The question addressed here is the biaxial strain in the (0001) plane needed for the density of Y2CdP2Br2 (R3m) to reach 4.158 g/cm³ within 0.007 g/cm³. It is answered by r2SCAN calculations run in VASP 6.6.1. Calculations are available only at -1.5, -0.75, 0, +0.75 and +1.5 %.

The initial run is made at 0 % and gives 4.126 g/cm³. So far the value is too low. It is known that stretching a crystal usually lowers its density. The next run accordingly used −0.75 % and obtained 4.162 g/cm³.

The target of 4.158 g/cm³ is met at −0.75 %, where the value is 4.162 g/cm³. The search required two runs. Interpolation between the runs places the exact value of 4.158 g/cm³ at about −0.667 %.